### ZrO2 (P4_2/mnm): finding the biaxial strain in the (100) plane that gives the wanted static permittivity

Goal for ZrO2 (P4_2/mnm): find the biaxial strain in the (100) plane that gives a static permittivity of 52.61, to within 0.80. Runs are done in VASP at the PBE level. Calculations are limited to -2.4, -1.2, 0, +1.2 and +2.4 %.

Run 1, at 0 %, yields 41.10. With the value below target, the next run goes to -2.4 % to see the trend. It gives 36.06. Wrong direction. The next run goes to the other side, +1.2 %, and gives 45.73. On a linear estimate the target lies at about +3.8 %. The closest setting that can be run is +2.4 %: 52.62. Close enough to 52.61. Stopped after four runs.